We calculate the transverse strain of ZnHgS2 (Cm) with r2SCAN in VASP 6.6.1 at several values of the strain along [010] under uniaxial stress until it equals 0.90 % within 0.10 %. Runs can be made at -3, -1.5, +1.5 and +3 % only.

A first run at +3 % yields -1.00 %.

So far the value is too low, and a crystal that is stretched in one direction usually shrinks across it. This points to +1.5 %, giving -0.50 %.

The last two runs, joined by a straight line, point to about -2.7 %. At -3 %, the closest available, the result is 0.93 %.

This is within the tolerance of the target, so the search ends.